Screening crystals that contain niobium for a chosen density of states near the Fermi level

The aim was to find, among 13 crystals that contain niobium, one whose density of states near the Fermi level is 0.424 states/eV per atom to within 0.030 states/eV per atom. I used r2SCAN in VASP 6.6.1 and calculated one candidate at a time. The table below gives the known mean atomic mass of every candidate.

| candidate | structure | mean atomic mass (u) |
|---|---|---|
| NbMo | Imm2 | 94.43 |
| NbSi2C3 | I-4m2 | 30.85 |
| HfNbMo2N4 | P4/mmm | 64.92 |
| NbSiGeO6 | P2 | 32.18 |
| Hf2NbC2N | P3m1 | 81.32 |
| ZrNb2MoN4 | P3m1 | 53.63 |
| TiNbC2 | R-3m | 41.20 |
| HfTiNb2Si4 | R3m | 65.56 |
| Zr2Nb3C2N3 | I4mm | 52.72 |
| NbCo4W | F-43m | 85.41 |
| TiTaNbN3 | I4mm | 60.62 |
| CsSrNbWO6 | F-43m | 59.33 |
| MgHf2Nb | Pmm2 | 118.55 |

Among crystals that contain niobium, earlier results show that those with a higher mean atomic mass mostly have a higher density of states near the Fermi level. I used this to guide the choice. The first candidate is ZrNb2MoN4, and its density of states near the Fermi level comes out as 0.308 states/eV per atom. The result lies below the target, so the next candidate was HfTiNb2Si4, with a higher mean atomic mass of 65.56 u. Its result is 0.569 states/eV per atom. The linear estimate from the last two results is a mean atomic mass of about 58.93 u. Among the remaining crystals, CsSrNbWO6 with 59.33 u is nearest, and its result is 0.245 states/eV per atom. A straight line through the last two results puts the target at a mean atomic mass of about 62.77 u. Of the remaining candidates, HfNbMo2N4 comes nearest, at 64.92 u. It gives 0.583 states/eV per atom. A straight line through the last two results puts the target at a mean atomic mass of about 62.29 u. Of the remaining candidates, TiTaNbN3 comes closest (60.62 u), and it gives 0.429 states/eV per atom. This is the crystal sought, with a value that matches 0.424 states/eV per atom within the tolerance.